At what biaxial strain in the (001) plane does the band gap of BeTe (zinc blende) come to 2.51 eV, within 0.02 eV? Calculations with PBEsol in GPAW with local orbitals provide the answer. I could run the calculations only at the following settings: 0, +0.75, +1.5 and +2.25 %.

The starting point was 0 %, where the value came out as 2.96 eV. Since the first result, taken at the outermost setting, was too high, only one direction was left to explore. The next run used +1.5 % and returned 2.65 eV. The last two runs, joined by a straight line, point to about +2.18 %. I therefore calculated at +2.25 % and obtained 2.51 eV. This falls within the tolerance, and the search was complete.